# Picking out one of the lanthanum-doped crystals by its change in volume per atom

The task here is to pick out, from 8 lanthanum-doped crystals, one with a change in volume per atom of 2.0 % to within 0.1 %. The change in volume per atom is calculated one crystal after another, using PBEsol in the unnamed plane-wave code. From earlier calculations, the distance to the site's neighbours of each candidate is already known:

```
candidate  crystal structure                                                               defect  mean distance to neighbours (Å)
Ca5P8                   C2/m                                           La-doped, cell of 26 atoms                            3.030
Ca2NbBiO6               Amm2                                           La-doped, cell of 40 atoms                            2.345
Ba3Al3Ga2           P6_3/mmc                                           La-doped, cell of 32 atoms                            3.487
Pa                       fcc                                           La-doped, cell of 27 atoms                            3.253
ThTc2Si2              I4/mmm  La-doped, +1.6% biaxial strain in the (001) plane, cell of 25 atoms                            3.288
MoN                   P6_3mc                                           La-doped, cell of 32 atoms                            2.375
Pa3Sb4                 I-43d                                           La-doped, cell of 28 atoms                            3.201
SrTaNO2                 C2/m                                           La-doped, cell of 40 atoms                            2.806
```

Among lanthanum-doped crystals, a larger distance to the site's neighbours has mostly gone with a smaller change in volume per atom in earlier results, so the search uses that as a guide.

I started with La-doped SrTaNO2, which gives a change in volume per atom of -0.3 %. That's too low, so next is a crystal with a smaller distance to the site's neighbours: La-doped Ca2NbBiO6, at 2.345 Å. It gives 2.0 %. That matches the target of 2.0 %, and the search is done after two runs.